Which share of Ge replaced by Si gives SrGaGeH (P3m1) a lattice parameter c of 4.8550 Å, within 0.0010 Å? Runs with PET-OMAD-S in UPET 0.3.1 settle the question. Calculations are available only at the following settings: 0, 33.3, 66.7 and 100 %.

The run at 100 % comes first and gives 4.8402 Å. Because the first setting lay at the limit of the range and the value came out too low, only one side is left to search. The run at 33.3 % gives 4.8553 Å. The value falls inside the tolerance around the target, 4.8550 Å, and the search ends. Interpolation between the runs places exactly 4.8550 Å at about 34.6 %.